Finding a crystal with a given mean nearest-neighbour distance among crystals of three elements

Which of 12 crystals of three elements has a mean nearest-neighbour distance of 1.944 Å, within 0.040 Å? To find out, we calculate the mean nearest-neighbour distance with WC in Quantum ESPRESSO for one candidate after another.

For all candidates the mean atomic mass is already known. It is listed here.

| candidate | structure | mean atomic mass (u) |
|---|---|---|
| B2PN | P-4m2 | 16.7 |
| HfSnO4 | P4/mmm | 60.2 |
| AgPO3 | R3m | 37.4 |
| ZnIn2O4 | spinel | 51.3 |
| TaNb3C4 | Pm-3m | 63.5 |
| AlInO3 | R-3 | 38.0 |
| TiSnO3 | cubic perovskite | 42.9 |
| Al2CuAg | Heusler | 56.3 |
| Mg3ZnSe4 | P-43m | 56.8 |
| Al2SbAs | P4/mmm | 62.7 |
| MnCuSb | half-Heusler | 80.1 |
| ZrHfO4 | P-4m2 | 55.6 |

We rely on a trend seen in earlier results for crystals of three elements. Those with a higher mean atomic mass mostly have a larger mean nearest-neighbour distance.

Starting with TaNb3C4, we obtain 2.229 Å. The value is too high, which points to a lower mean atomic mass. The next choice, ZnIn2O4 at 51.3 u, yields 2.067 Å. A straight line through the two latest results meets the target at a mean atomic mass of about 42.0 u, so the next candidate is TiSnO3, at 42.9 u. It yields 2.114 Å. TiSnO3 moves the result away from the target, against what its mean atomic mass would suggest. The search continues with this in mind. Since the result exceeds the target, the next choice is AgPO3, whose mean atomic mass of 37.4 u is lower. It yields 1.687 Å. A straight line through the last two results puts the target at a mean atomic mass of about 40.7 u. Of the remaining candidates, AlInO3 comes nearest (38.0 u), and it gives 1.940 Å. So this is the crystal that was looked for, and no further candidates need to be checked.